Picking out a crystal of wanted volume per atom from crystals of three elements

We search 12 crystals of three elements for one with a volume per atom of 20.598 Å³, within 0.700 Å³, computing candidates one by one with PBE in VASP 6.6.1.

Each candidate's mean atomic mass is known beforehand and given below.

| candidate | structure | mean atomic mass (u) |
|---|---|---|
| SrGa8Ni4 | I4/mmm | 68 |
| LaYN2 | C2/m | 64 |
| TiGe2N4 | R3m | 36 |
| HfSiGe | F222 | 93 |
| ScNiSi3 | Cmmm | 38 |
| Al2InSb3 | Cm | 89 |
| Fe5SnB2 | I4/mcm | 52 |
| InAlN2 | I-42d | 42 |
| RbMgCl3 | P6_3/mmc | 43 |
| Ba4CdO5 | I4/mmm | 74 |
| ScGa5Co | P4/mmm | 65 |
| PdPtGe | Pm | 125 |

Earlier results for crystals of three elements show that those with a higher mean atomic mass mostly have a larger volume per atom. This guides the choice of candidates.

Starting from LaYN2, the calculated volume per atom is 16.728 Å³. Too low. Moving to a higher mean atomic mass, we try Ba4CdO5 (74 u) and get 20.804 Å³. The search is therefore over: this crystal meets 20.598 Å³.